To find the pressure at which the volume per atom of AlIn2AsP2 (P3m1) comes to 25.14 Å³ (within 0.10 Å³), I ran PET-OMat-S calculations in UPET 0.3.1. As for the grid, it covers 0, 1.5, 3 and 6 GPa and nothing in between, since no other settings could be run.

I began at 1.5 GPa and got 24.83 Å³. So far the result is too low, and pressure lowers the volume per atom. That points to 0 GPa, and running it gave 25.41 Å³. The search ends without a match. Results for 0 GPa and 1.5 GPa bracket 25.14 Å³, yet both miss the tolerance. Of the two, 0 GPa is closer (25.41 Å³). A linear estimate puts the target at about 0.7 GPa.